The question was at which thickness of a film with (11-20) faces the density of states near the Fermi level of NbN (WC type) reaches 0.54 states/eV per atom, to within 0.02 states/eV per atom. I've tried to answer it with LDA calculations in GPAW. The crystal structures themselves come from an earlier relaxation with PBEsol. Bear in mind that the only settings available for runs are 4.4, 7.3, 10.3 and 13.2 Å.

A first calculation at 10.3 Å came out at 0.45 states/eV per atom. Too low, then, though from one point there's no telling which way to go. I therefore did a second run at 13.2 Å, which came out at 0.38 states/eV per atom. That was the wrong direction. Going to the other side, at 4.4 Å, gave 0.85 states/eV per atom. With the target somewhere between the values at 4.4 Å and 10.3 Å, the obvious next step was a run at 7.3 Å. It came out at 0.54 states/eV per atom. This meets the target of 0.54 states/eV per atom. The answer is therefore 7.3 Å, with 0.54 states/eV per atom, found in four runs.